We want the biaxial strain in the (001) plane at which the density of BaMnAsCl (Cm) reaches 4.380 g/cm³, within 0.008 g/cm³. vdW-DF-C09 calculations in SIESTA answer this. We can run the calculation only at 0, +1.2, +2.4 and +3.6 %.

At 0 % the calculation gives 4.537 g/cm³. Here stretching a crystal usually lowers its density. Our result is too high, so +2.4 % is the sensible next step. It yields 4.428 g/cm³. We draw a straight line through the last two results. It hits the target near +3.5 %. We run at +3.6 %, the closest setting, and get 4.379 g/cm³. That is close enough to 4.380 g/cm³, and we stop here after three runs.